This search goes through 12 films that contain yttrium to find one with a band gap of 2.88 eV within 0.20 eV. The calculations use PBE in Quantum ESPRESSO, one crystal at a time. Earlier calculations provide the mean nearest-neighbour distance for every candidate, as summarised below.

\begin{tabular}{lrrr}
\hline
candidate & crystal structure & film & mean nearest-neighbour distance (Å) \\
\hline
LaYO3(010) & P2\_1/m & 3.8 Å & 2.19 \\
Y4CdAs4S(11-20) & R3m & 4.5 Å & 2.73 \\
YNbO4(100) & P2\_1 & 15.6 Å & 2.00 \\
YSc2N3(010) & Immm & 7.0 Å & 2.26 \\
YPb2BiP2S2(110) & – & 12 Å, Bi at the surface & 2.79 \\
YNi2Ge2(100) & I4/mmm & 6.1 Å & 2.45 \\
YClO(100) & P4/nmm & 7.8 Å & 2.41 \\
Ba2YNbO6(110) & Fm-3m & 12.0 Å & 2.17 \\
YScInN3(11-20) & P3m1 & 6.7 Å & 2.15 \\
YAlO3(11-20) & – & 11 Å, O at the surface & 1.95 \\
YS(001) & rock salt & 11.1 Å & 2.73 \\
YVSi2(010) & Pmc2\_1 & 10.7 Å & 2.53 \\
\hline
\end{tabular}

Since earlier results for films that contain yttrium show that a larger mean nearest-neighbour distance mostly goes with a smaller band gap, the mean nearest-neighbour distance serves as a guide in this search.

The search begins with YSc2N3(010). Its calculated band gap is 0.21 eV.

This is too low, so a crystal with a smaller mean nearest-neighbour distance is next: YAlO3(11-20), whose mean nearest-neighbour distance is 1.95 Å. It gives 4.00 eV.

Following a straight line through the last two results, the target should lie near a mean nearest-neighbour distance of 2.04 Å. The closest remaining candidate, YNbO4(100) at 2.00 Å, gives 2.79 eV.

It matches the target of 2.88 eV within the tolerance, and the search stops after three runs.